**Notes on shear strain between [1-100] and [0001] and the target band gap of SiGe3 (P3m1)**

Question: at which shear strain between [1-100] and [0001] does the band gap of SiGe3 (P3m1) reach 0.38 eV, within 0.01 eV? Calculations with MS2 in VASP 6.6.1 are used to find out. Relaxation of the structures was done separately, with PBEsol, before the runs listed here. Runs can be done only at 0, +1.8, +3.6 and +5.4 %.

Run 1, at 0 %, yields 0.45 eV. Too high on the first run, which already used an extreme setting. The remaining choices all lie on one side. Trying +1.8 %: 0.43 eV. Straight-line estimate: +6.3 %. The run at +5.4 %, nearest to it, yields 0.33 eV. Drawing a straight line through the two latest results points to roughly +3.6 %. At +3.6 %, the nearest setting, the value is 0.38 eV. This meets the target of 0.38 eV. Search ends.